The question was at which pressure the volume per atom of ScAlN2 (P3m1) would reach 11.4 Å³, within 0.1 Å³. Calculations with PBE in VASP were used to answer it. No settings other than 0, 4, 8, 12 and 16 GPa could be used for the runs.

The first run, at 0 GPa, gave 12.6 Å³. So far the result had been too high. It is known that pressure lowers the volume per atom. The search therefore moved to 8 GPa, and this gave 12.0 Å³. By a linear estimate through the last two points, the target lay at about 16.0 GPa. At 16 GPa, the nearest setting that could be used, the result was 11.0 Å³. A straight line through the two most recent runs met the target at roughly 12.8 GPa. Since 12 GPa was the nearest available setting, it was taken next. It gave 11.7 Å³. The search ended without success. Between the neighbouring settings 12 GPa and 16 GPa the result crossed the target of 11.4 Å³, but both values lay outside the tolerance. The nearer of the two was 12 GPa, at 11.7 Å³, and a straight line between them gave about 13.7 GPa for the target.